## Choice of the biaxial strain in the (100) plane for a given strain normal to the plane of TiSi (Pnma)

The aim is to find the biaxial strain in the (100) plane at which TiSi (Pnma) has a strain normal to the plane of 1.055 %, to within 0.200 %. Calculations use PET-OMAD-S in UPET 0.3.1. Calculations can be done at -2.4, -1.2, +1.2 and +2.4 % only.

The first run, at +2.4 %, gives −1.943 %.

The value so far is too low. Since a crystal that is stretched in a plane usually gets thinner across it, the next setting is +1.2 %. It gives −1.004 %.

A straight line through the last two runs reaches the target at about −1.4 %. The nearest available setting is −1.2 %. It gives 1.091 %.

That is close enough to 1.055 %. No further runs are needed.